Which of 9 films that contain calcium has a minimum direct gap of 0.874 eV, within 0.100 eV? Candidates are calculated one by one, using PBEsol in GPAW 26.7.0. Values of mean nearest-neighbour distance from earlier calculations are available for all candidates and are given here.

```
candidate        crystal structure                     film  mean nearest-neighbour distance (Å)
CaZn2Sb2(11-20)              P-3m1                    6.6 Å                                2.734
CaGe2(11-20)                P6_3mc                    8.0 Å                                2.639
Ba2CaMoO6(110)               Fm-3m                   11.8 Å                                2.111
CaAl2Si2(11-20)                  –   8 Å, Ca at the surface                                2.568
Sr2Ca2SiGe(100)             Pmn2_1                    9.8 Å                                2.990
CaO(001)                         –  14 Å, Ca at the surface                                2.356
SrCa2F6(100)                I4/mmm                    7.8 Å                                2.307
Ca2Sb(100)                  I4/mmm                    4.7 Å                                3.091
Rb2CaHfSe4(010)               C2/m                    8.1 Å                                2.795
```

Earlier results for films that contain calcium show that those with a larger mean nearest-neighbour distance mostly have a smaller minimum direct gap. This guides the choice of candidates.

The first calculation, for CaGe2(11-20), yields 0.555 eV. Next comes CaAl2Si2(11-20), chosen for its smaller mean nearest-neighbour distance of 2.568 Å because the last result was too low, and it yields 0.809 eV. That matches the target of 0.874 eV, so this is the crystal being looked for.